Among 10 sheets that contain oxygen, I looked for one with an ionisation energy of 7.10 eV (within 0.10 eV), calculating candidates one by one with PBE+D3(BJ) in the unnamed code.

Earlier calculations provide the mean nearest-neighbour distance for every candidate, as shown in the following table.

\begin{tabular}{lrr}
\hline
candidate & form & mean nearest-neighbour distance (Å) \\
\hline
HgSO4 & 2 layers & 1.61 \\
Au2SO4 & 4 layers & 1.66 \\
ZnSn2O3 & 2 layers & 2.08 \\
MgSn2O3 & single layer & 2.12 \\
LuBiS2O & 2 layers & 2.45 \\
SnO & 5 layers & 2.24 \\
Nb2O5 & single layer & 1.84 \\
Bi2S2O & single layer & 2.50 \\
As2O3 & single layer & 1.81 \\
WMoO4 & single layer & 2.03 \\
\hline
\end{tabular}

Earlier results for sheets that contain oxygen show that those with a larger mean nearest-neighbour distance mostly have a lower ionisation energy, and this is used to guide the choice of candidates. The first candidate is MgSn2O3, with a calculated ionisation energy of 4.77 eV. The value is too low. Moving to a smaller mean nearest-neighbour distance, the next candidate was Au2SO4, with 1.66 Å, and it gave 5.66 eV. That is too low, so the next candidate should have a smaller mean nearest-neighbour distance: HgSO4, at 1.61 Å. It gave 7.15 eV. That matches the target of 7.10 eV, so this crystal is the one looked for.